Selecting one of the crystals of space group R-3m that contain oxygen by its density

The aim is to find, among 15 crystals of space group R-3m that contain oxygen, one with a density of 8.4 g/cm³ ± 0.2 g/cm³. Candidates are calculated one by one with PET-OMat-S in UPET. The mean atomic mass of each candidate is already known. It is listed below.

\begin{tabular}{lr}
\hline
candidate & mean atomic mass (u) \\
\hline
Sr3Mn2O8 & 39 \\
Li3MnNi3O8 & 25 \\
NaYO2 & 36 \\
HfTiO4 & 48 \\
Li3Fe3PdO8 & 28 \\
LiRhO2 & 35 \\
Mn2Ni3O5 & 37 \\
LuAgO2 & 79 \\
Fe2Ni3O5 & 37 \\
KGdO2 & 57 \\
Li3Ni3RuO8 & 28 \\
EuCuO2 & 62 \\
Li4Fe3CoO8 & 24 \\
InHgO2 & 87 \\
KPd2O3 & 50 \\
\hline
\end{tabular}

The choice is guided by earlier results for crystals of space group R-3m that contain oxygen. In these, the density is mostly higher where the mean atomic mass is higher.

1. The search begins with Li4Fe3CoO8. The calculated density is 4.4 g/cm³.
2. To bring the value up, a crystal with a higher mean atomic mass is chosen. This is LuAgO2 (79 u), which gives 8.3 g/cm³.

This is the crystal sought. The search ends after two runs.